Task: among 12 point defects in crystals that contain fluorine, find one with a substitution energy of 3.82 eV ± 0.30 eV. Each candidate is calculated separately with PBE in Quantum ESPRESSO 7.5. The change in volume per atom of each candidate is known from earlier calculations:

```
candidate  crystal structure                                                               defect  change in volume (%)
CaF2                fluorite                                            S-doped, cell of 24 atoms                 6.809
Ca3PbF8                 Cmmm                                            O-doped, cell of 24 atoms                -0.730
LiF                   I4/mmm  Zn-doped, +0.5% biaxial strain in the (001) plane, cell of 32 atoms                 4.609
CdPtF6                   R-3                                           In-doped, cell of 32 atoms                 1.638
CsCdF3      cubic perovskite                                           Ba-doped, cell of 40 atoms                 0.916
Na2LiF3                P-3m1                                           Mn-doped, cell of 24 atoms                 5.674
KMgF3       cubic perovskite                                           Al-doped, cell of 35 atoms                 2.020
BaFeF4                Cmc2_1                                           Ni-doped, cell of 24 atoms                -0.436
CaMgF4                  Cmmm                                           Sb-doped, cell of 24 atoms                 6.154
BaIF                  P4/nmm                                           Te-doped, cell of 24 atoms                 0.253
KNaTiF6                F-43m                                           Ba-doped, cell of 36 atoms                 0.413
CoNiF4                  Cmmm                                           Fe-doped, cell of 24 atoms                 0.610
```

In earlier results for point defects in crystals that contain fluorine, changes in volume per atom and substitution energies mostly rise together: a larger change in volume per atom, a higher substitution energy. The selection follows this trend.

1. The calculation for Ba-doped KNaTiF6, the first candidate, yields -1.40 eV.
2. The value falls short of the target, so the next candidate has a larger change in volume per atom. Zn-doped LiF, at 4.609 %, gives 5.34 eV.
3. Above the target. Next is Al-doped KMgF3, whose change in volume per atom is smaller at 2.020 %, with a result of 3.61 eV.

This is the crystal that was looked for. Total: three runs.